The target was a volume per atom of 10.61 Å³ for SiC (zinc blende), within 0.01 Å³, reached by varying the strain along [001] under uniaxial stress. The calculations used PBE in VASP 6.6.1. Runs were possible only at -1, 0, +1 and +2 %.

The first run, at 0 %, gave 10.50 Å³. The value so far was too low. Since stretching a crystal usually gives it more volume, the next run used +2 %, which gave 10.61 Å³. As this lay within the tolerance, the search stopped here, having used two runs.